We ask at which biaxial strain in the (001) plane the volume per atom of AlCo (CsCl type) reaches 11.122 Å³, within 0.009 Å³. PBEsol calculations in VASP 6.6.1 answer this. Calculations are available only at -1.5, -1, -0.5 and 0 %.

We start at 0 %. This gives 11.242 Å³. The value so far is too high. Since stretching a crystal usually gives it more volume, the next run uses −1 %. It gives 11.121 Å³. This is within the tolerance of the target, so the search stops. An interpolation between the runs places exactly 11.122 Å³ at about −0.992 %.